Looking through crystals of four elements for the right volume per atom

The task is to pick out, from 9 crystals of four elements, one with a volume per atom of 31.547 Å³ within 0.800 Å³. The candidates are calculated singly with SevenNet-0+D3(BJ) in SevenNet.

For guidance we have the mean atomic mass of all candidates, as follows:

| candidate | mean atomic mass (u) |
|---|---|
| Sr2SnPbO6 (C2/m) | 59.7 |
| MgZnCdTe3 (P3m1) | 97.5 |
| InCdAsTe (R3m) | 107.4 |
| Al2GaInS6 (R3) | 43.1 |
| ZrHfSi2O8 (I-4m2) | 37.8 |
| LaScAl2O6 (R32) | 33.4 |
| AlIn2AsN2 (Cm) | 59.9 |
| Ga6In2Te3Se5 (P3m1) | 89.1 |
| ZrPbI2O2 (P4mm) | 97.4 |

Previous calculations on crystals of four elements show a pattern: where the mean atomic mass is higher, the volume per atom is mostly larger as well. This steers our choice.

We began with AlIn2AsN2, whose volume per atom comes out at 17.567 Å³.

Since we fell short, the next candidate is MgZnCdTe3, whose mean atomic mass is higher at 97.5 u. It comes out at 31.856 Å³.

So this is the crystal we were looking for, and the search ends after two runs.